To identify which of 14 crystals of space group Cm has an effective hole mass of 0.63 mₑ within 0.03 mₑ, we compute the effective hole mass of individual candidates sequentially with PBE in CP2K 2026.2. Prior to these calculations, all structures had been relaxed using PBEsol. The minimum direct gap of each candidate, known from earlier calculations, is listed below.

```
candidate      minimum direct gap (eV)
CdPbTe2                           1.10
Al2Ga4AsP5                        1.40
ZrSnPb2O6                         2.45
YAl2InO6                          3.17
ZnCd6Te6S                         0.68
B2PN                              1.18
Sc3AlBN5                          1.19
Rb3Ge3I6Br2Cl                     0.38
CdPbSe2                           1.23
Al4SbAs3                          0.91
Zn5CdSe3S3                        1.46
Al4AsP3                           1.74
CdPbS2                            1.34
AlGa5N6                           2.24
```

Among crystals of space group Cm, previous calculations indicate that a larger minimum direct gap generally accompanies a larger effective hole mass, and the selection is made accordingly.

1. The initial candidate, CdPbS2, returns an effective hole mass of 0.94 mₑ.
2. The result being too high, the search proceeds to CdPbTe2, whose minimum direct gap of 1.10 eV is smaller. It returns 0.50 mₑ.
3. The linear estimate based on the preceding two results gives a minimum direct gap of roughly 1.17 eV. We therefore calculate B2PN (1.18 eV), the closest remaining candidate, and obtain 0.40 mₑ.
4. For B2PN, the value departed from the target against expectation, so the minimum direct gap alone does not determine the outcome. The search proceeds nonetheless. With the result too low, CdPbSe2 is selected for its larger minimum direct gap (1.23 eV). Its calculated value is 0.68 mₑ.
5. With the result too high, Sc3AlBN5 is selected for its smaller minimum direct gap (1.19 eV). Its calculated value is 0.63 mₑ.

Accordingly, this is the crystal in question, and the search ends here.